### Finding the biaxial strain in the (001) plane that gives Ti2Ta2Si3Ge (Pmm2) a set mean nearest-neighbour distance

Goal: a mean nearest-neighbour distance of 2.557 Å ± 0.002 Å for Ti2Ta2Si3Ge (Pmm2), by varying the biaxial strain in the (001) plane. Calculations: MACE-MPA-0, MACE 0.3.16. Runs can be made at 0, +1.2, +2.4 and +3.6 % only.

The run at 0 % comes out at 2.544 Å. Because stretching a crystal usually moves its atoms apart, a value that is too low calls for +1.2 %. Result: 2.557 Å. This lies within the tolerance. Done after two runs.